Finding the biaxial strain in the (111) plane at which BAs (zinc blende) reaches a given strain normal to the plane

Our task is to locate the biaxial strain in the (111) plane that brings the strain normal to the plane of BAs (zinc blende) to -0.33 %, within 0.04 %, by means of MS2 calculations in GPAW 26.7.0. Runs may be carried out at -1.6, -0.8, +0.8 and +1.6 %, and at no other settings.

The first run, at -0.8 %, gives 0.19 %. As the value found so far is too high and a crystal that is stretched in a plane usually gets thinner across it, the search continues with +0.8 %. The result at this setting is -0.18 %.

A straight line through the last two runs reaches the target at about +1.45 %. The nearest available setting is +1.6 %, which gives -0.36 %. The result is within the tolerance, so the target of -0.33 % is met and no further runs are needed.